At which biaxial strain in the (001) plane does the volume per atom of WAsI (Pm) come to 21.875 Å³, within 0.070 Å³? Calculations with vdW-DF-C09, run in SIESTA, are used to answer this. Only the settings -4.5, -3, -1.5 and 0 % can be used for runs.

The first run is made at 0 %. Result: 22.758 Å³. So far the result is too high. It is known that stretching a crystal usually gives it more volume. The next setting was therefore -1.5 %, which gave 22.299 Å³. A straight line through the last two runs reaches the target at about -2.9 %. The nearest available setting, -3 %, gives 21.854 Å³. This is within the tolerance of the target, and the search ends.